## Search among crystals that contain selenium for a given minimum direct gap

Search among 13 crystals that contain selenium for a minimum direct gap of 0.6 eV, within 0.1 eV. Each candidate is calculated separately with HSE06, using VASP 6.6.1. The crystal structures had been relaxed with r2SCAN+D3(BJ) beforehand. The table below gives the known mean atomic mass of each candidate.

| candidate | structure | mean atomic mass (u) |
|---|---|---|
| ZrSe2 | CdI2 type | 83.1 |
| InSe | P6_3/mmc | 96.9 |
| In2TeSe | P-6m2 | 109.1 |
| GeSeS | P3m1 | 61.2 |
| TiSnSeS3 | P3m1 | 57.0 |
| NaNbSe2O7 | Cmcm | 35.1 |
| HfSnSe2S2 | P3m1 | 86.5 |
| TiSn3SeS7 | Cm | 58.9 |
| Al4Se3S | P3m1 | 47.1 |
| HgSnSe2 | R3m | 119.3 |
| ZrTiSeS3 | P3m1 | 52.4 |
| NbCuSe2O7 | Cmcm | 38.8 |
| ZrSnSe2S2 | Pm | 72.0 |

Among crystals that contain selenium, a higher mean atomic mass has mostly gone with a smaller minimum direct gap in earlier results. The search uses this as a guide.

InSe is calculated first and gives 1.2 eV. Since the value exceeds the target, we move to a higher mean atomic mass and take HgSnSe2, whose mean atomic mass is 119.3 u. The result is 0.7 eV. This is the crystal that was looked for. The search took two runs.